We search 10 point defects in crystals that contain antimony for a change in volume per atom of 0.74 %, allowing 0.10 %. One candidate at a time is calculated with PBE+D3(BJ) in VASP. Table: distance to the site's neighbours for each candidate, taken from earlier calculations.

```json
[
  {"candidate": "SnBi2Sb2Te7", "crystal structure": "P-3m1", "defect": "16.7% Si", "mean distance to neighbours (Å)": 2.92},
  {"candidate": "AlIn2SbAs2", "crystal structure": "P3m1", "defect": "25% Cd", "mean distance to neighbours (Å)": 2.66},
  {"candidate": "Bi3Sb3Te8Se", "crystal structure": "Cm", "defect": "As-doped, cell of 30 atoms", "mean distance to neighbours (Å)": 2.99},
  {"candidate": "ScSbTe2Se", "crystal structure": "R3m", "defect": "25% Cl", "mean distance to neighbours (Å)": 2.71},
  {"candidate": "BiSb3Te5Se", "crystal structure": "R3m", "defect": "I-doped, cell of 40 atoms", "mean distance to neighbours (Å)": 3.20},
  {"candidate": "GaSbTeSe2", "crystal structure": "R3m", "defect": "Bi-doped, cell of 35 atoms", "mean distance to neighbours (Å)": 3.00},
  {"candidate": "Sb2Te3", "crystal structure": "R-3m", "defect": "4.76% Bi, +3% biaxial strain in the (0001) plane", "mean distance to neighbours (Å)": 3.08},
  {"candidate": "BiSb3Te4S2", "crystal structure": "Cm", "defect": "In-doped, cell of 30 atoms", "mean distance to neighbours (Å)": 2.62},
  {"candidate": "In2Sb2Te5Se", "crystal structure": "Cm", "defect": "10% Bi", "mean distance to neighbours (Å)": 3.03},
  {"candidate": "AlB2SbP2", "crystal structure": "P3m1", "defect": "Si-doped, cell of 24 atoms", "mean distance to neighbours (Å)": 2.03}
]
```

Earlier results hold a useful trend for point defects in crystals that contain antimony. Their changes in volume per atom mostly rise with their distances to the site's neighbours, so a larger distance to the site's neighbours points to a larger change in volume per atom, and this guides the choice.

For the first candidate, I-doped BiSb3Te5Se, the result is 1.52 %.

The result is too high. With a smaller distance to the site's neighbours of 3.03 Å, In2Sb2Te5Se with 10% Bi is next and gives −0.16 %.

A straight line through the last two results puts the target at a distance to the site's neighbours of about 3.12 Å. Of the remaining candidates, Sb2Te3 with 4.76% Bi comes nearest, at 3.08 Å, and gives 0.74 %.

The match is within the tolerance, so the search over crystals is complete.